At which strain along [001] under uniaxial stress does AlP (zinc blende) reach a volume per atom of 20.21 Å³, within 0.01 Å³? We determine this by LDA calculations with VASP. For this question, only the settings -0.75, 0, +0.75 and +1.5 % are open to us in the runs.

We start at 0 % and obtain 20.15 Å³.

Known from physics: stretching a crystal usually gives it more volume. With the current value too low, the search moves to +0.75 % and obtains 20.20 Å³.

Since this value is within the tolerance, we stop here, after two runs.